### Screening of crystals of space group P4/mmm by elastic constant C44

The task is to find which of 13 crystals of space group P4/mmm has an elastic constant C44 of 86 GPa, within 6 GPa. The elastic constant C44 is calculated for one candidate at a time with LDA in CP2K. The volume per atom of each candidate is known from earlier calculations and is listed below.

```
candidate,volume per atom (Å³)
Ge2TeSe,23.3
CdSnTeSe,26.1
NiCu2Hg,12.8
Ca3MgO4,12.4
HgGeTeSe,24.1
GeSnSe2,23.4
Cd2Sn2TeSe3,24.9
Ge2Sn2TeSe3,24.6
CdHgTeSe,24.5
TiVCN,8.9
GeSnTeSe,25.7
ScInN2,11.7
ScGaN2,10.2
```

The choice is guided by a trend seen in earlier results for crystals of space group P4/mmm: where the volume per atom is larger, the elastic constant C44 is mostly lower. The search began with GeSnSe2. Its elastic constant C44 came out as 26 GPa. The result falls short of the target. The next candidate is therefore Ca3MgO4, whose volume per atom is smaller at 12.4 Å³. Its result was 88 GPa. This identifies the crystal in question, and no further candidates were examined.